The question is at which biaxial strain in the (10-10) plane the volume per atom of Ti8Al4CN3 (P-3m1) comes to 13.62 Å³, within 0.02 Å³. It is settled by PET-OMat-S calculations run in UPET. Possible settings: -0.75, 0, +0.75 and +1.5 % only.

The first run, at 0 %, gives 13.46 Å³. Stretching a crystal usually gives it more volume. With the current value too low, that points to +1.5 %, which gives 13.76 Å³.

Following a straight line through the last two runs, about +0.80 % should hit the target. At +0.75 %, the nearest setting available, the result is 13.61 Å³. This is within the tolerance, so the search ends.